## Which of the crystals of space group I4mm has the wanted maximum zone-centre phonon frequency without LO shift?

We search 11 crystals of space group I4mm for a maximum zone-centre phonon frequency without LO shift of 202 cm⁻¹, within 2 cm⁻¹, using EAM calculations in LAMMPS 22 Jul 2025, one candidate after another. For each candidate, the bulk modulus was obtained in earlier calculations. The values are collected here.

\begin{tabular}{lr}
\hline
candidate & bulk modulus (GPa) \\
\hline
Fe2CoPd2 & 180 \\
CoNi2Pd2 & 160 \\
Ta2W2Mo & 244 \\
CoNiPt & 193 \\
Fe2Co2Pd3 & 179 \\
FeCoPd & 165 \\
CoNiCu & 157 \\
Fe2CoNi2 & 148 \\
FeNi3Pt & 164 \\
CoPdPt & 238 \\
Fe2Co2Ni & 165 \\
\hline
\end{tabular}

The choice is guided by earlier results for crystals of space group I4mm, where a lower maximum zone-centre phonon frequency without LO shift is mostly found together with a higher bulk modulus. The first candidate is CoNiCu, with a maximum zone-centre phonon frequency without LO shift of 270 cm⁻¹. Since the result is too high, we pick a crystal with a higher bulk modulus, namely CoPdPt (238 GPa), and get 243 cm⁻¹. The result is too high, so the search moves to a higher bulk modulus. For Ta2W2Mo, with 244 GPa, the value is 202 cm⁻¹. Since the result lies within the tolerance, the search is over and this crystal is the one sought.